Among 8 films that contain indium, the aim is an ionisation energy of 5.336 eV (tolerance 0.020 eV). Candidates are calculated one by one using LDA in VASP 6.6.1.

The table lists the band gap for every candidate, taken from previous calculations.

```
candidate	crystal structure	film	band gap (eV)
InCuO2(11-20)	P6_3/mmc	4.9 Å	0.3
Al2InAs3(100)	I-4m2	6.1 Å	0.2
InP(10-10)	wurtzite	7.1 Å	1.2
Al2InBSb4(11-20)	R3m	10.5 Å	0.3
ScIn3Te4(100)	–	8 Å, Te at the surface	0.6
InCuPI(11-20)	R3m	10.3 Å	0.9
In2SbP(11-20)	P3m1	4.3 Å	1.5
AlInSbN(11-20)	R3m	3.8 Å	1.5
```

For films that contain indium, a higher ionisation energy has mostly been found together with a larger band gap, and the selection relies on this.

Starting with InCuPI(11-20), we obtain an ionisation energy of 5.109 eV. Too low: the next candidate needs a larger band gap. In2SbP(11-20), at 1.5 eV, yields 5.410 eV. Since the value lies above the target, we choose InP(10-10), a crystal with a smaller band gap (1.2 eV). It returns 5.328 eV. No further candidates need to be examined, since this crystal meets the tolerance.